## Finding a wanted density among crystals of space group Cm that contain oxygen

We search 13 crystals of space group Cm that contain oxygen for one with a density of 4.5 g/cm³ to within 0.1 g/cm³, running SevenNet-l3i5 calculations in SevenNet one candidate at a time. Below, each candidate is listed with its mean atomic mass, which we already know.

| candidate | mean atomic mass (u) |
|---|---|
| HfTiNbVO8 | 41.5 |
| Ba2SrTi3O9 | 43.3 |
| Cd2HgO3 | 78.9 |
| LaScTaNbO8 | 48.8 |
| MgZnSi2O6 | 24.2 |
| Hf2Si2SO7 | 46.4 |
| W3GeSn2O15 | 52.5 |
| MgSnO3 | 38.2 |
| Sc3Zn2GaO8 | 33.1 |
| Y2TaPO8 | 43.1 |
| ZnSnO3 | 46.4 |
| MgZnCd4O6 | 52.9 |
| Zn3Al2GaIn3O12 | 40.8 |

For crystals of space group Cm that contain oxygen, earlier results suggest a simple guide: a higher mean atomic mass usually comes with a higher density. Our first calculation is for MgZnSi2O6, and it gives a density of 4.1 g/cm³. That is too low, so the next candidate should have a higher mean atomic mass: Sc3Zn2GaO8, with 33.1 u. It gives 4.5 g/cm³. That lies close enough to 4.5 g/cm³, so this is the crystal the search was meant to find.